To determine which of 14 crystals of two elements has a mean nearest-neighbour distance of 2.4010 Å (tolerance 0.0400 Å), successive SCAN+rVV10 calculations were performed in VASP, one candidate at a time. The candidates and their known mean atomic masses are listed in the table below.

| candidate | mean atomic mass (u) |
|---|---|
| SiO2 (C222_1) | 20.03 |
| CdSe (wurtzite) | 95.69 |
| NiS (rock salt) | 45.38 |
| Al2Co (antifluorite) | 37.63 |
| FePt (P4/mmm) | 125.46 |
| NiO (CsCl type) | 37.35 |
| WMo (Cmmm) | 139.90 |
| CoSn2 (I4/mcm) | 98.78 |
| AgPt2 (I4/mmm) | 166.01 |
| BaPt (NiAs type) | 166.21 |
| MnPt3 (Cu3Au type) | 160.04 |
| GeSe (P3m1) | 75.80 |
| CoGe2 (fluorite) | 68.06 |
| CS2 (rutile) | 25.38 |

In previous work on crystals of two elements, crystals with a higher mean atomic mass were found for the most part to have a larger mean nearest-neighbour distance. This observation informed the order in which candidates were examined.

For the first candidate, MnPt3, the calculation gave 2.7281 Å. With the result above the target, the search moved to FePt, whose mean atomic mass is lower at 125.46 u, and obtained 2.6550 Å. Since the value was too high, CdSe was calculated next, its mean atomic mass of 95.69 u being lower. The result was 2.6398 Å. To lower the value, a candidate with a lower mean atomic mass was selected. CoGe2, with 68.06 u, gave 2.4064 Å. As the value lies within the tolerance, this is the crystal sought, found after four runs.